## Finding the strain along [0001] under uniaxial stress that gives GaInP2 (P3m1) a specified maximum zone-centre phonon frequency without LO shift

This problem asks for the strain along [0001] under uniaxial stress that brings the maximum zone-centre phonon frequency without LO shift of GaInP2 (P3m1) to 358 cm⁻¹, within 1 cm⁻¹. Each run is a PBEsol calculation in Quantum ESPRESSO. Only the settings -1, -0.5, 0, +0.5 and +1 % are available for the runs.

The initial calculation at +1 % yields 347 cm⁻¹.

The first run, at the extreme setting, gave a value that was too low, which leaves only one direction open. The run at 0 % comes next and yields 353 cm⁻¹.

Taking the last two runs and assuming a straight line, the target is expected near -0.83 %. The nearest possible setting is -1 %, and it gives 359 cm⁻¹.

The result agrees with the target of 358 cm⁻¹ within the tolerance, so the search is complete after three runs.